Our aim is to tune the pressure until the mean nearest-neighbour distance of NbSbO4 (Cmmm) equals 1.9991 Å within 0.0010 Å, with every step computed using PBEsol in the unnamed code. The calculations, however, can only be carried out at 0, 4, 8 and 12 GPa, and at no other settings.

We begin at 0 GPa, where the calculation yields 2.0274 Å. The result up to this point is too high. It is known that pressure usually brings the atoms closer together, so the setting has to be shifted accordingly, and with 4 GPa the calculation gives 2.0170 Å. The linear estimate based on the two most recent runs is about 10.9 GPa. Since 12 GPa is the nearest setting available, we calculate there and find 1.9993 Å. This lies within the tolerance of the target, so the search ends here.